The task is set for HfZn2SnO6 (R3). At which pressure does its band gap come to 3.550 eV, within 0.020 eV? Calculations with r2SCAN+rVV10 in VASP 6.6.1 are used to answer this. The crystal structures were relaxed beforehand with PBEsol. This is a different method. Calculations can be carried out at 0, 4, 8 and 16 GPa, and at no other settings.

A first run at 0 GPa gives 3.318 eV. Too low a value was returned by the first run. That run had been made at an extreme setting. For this reason the remaining candidates all lie on one side, and 8 GPa is taken next. The result is 3.548 eV. This is within the tolerance, and the search ends.